Target strain normal to the plane for WMoS4 (Pm): search over biaxial strain in the (001) plane

For WMoS4 (Pm), we look for the biaxial strain in the (001) plane at which the strain normal to the plane equals 0.28 % to within 0.05 %. Each run uses PBE+D3(BJ) in VASP. The setting can take the values -1, -0.5, +0.5 and +1 %, and runs at intermediate settings are not possible.

The search begins at +0.5 %, which gives -0.25 %. So far the result is too low. It is known that a crystal that is stretched in a plane usually gets thinner across it. This points to -1 % as the next setting, which yields 0.52 %.

The straight line through the last two results meets the target at roughly -0.53 %. Running at the nearest setting, -0.5 %, gives 0.26 %. That meets the target of 0.28 % within the tolerance. The search ends after three runs.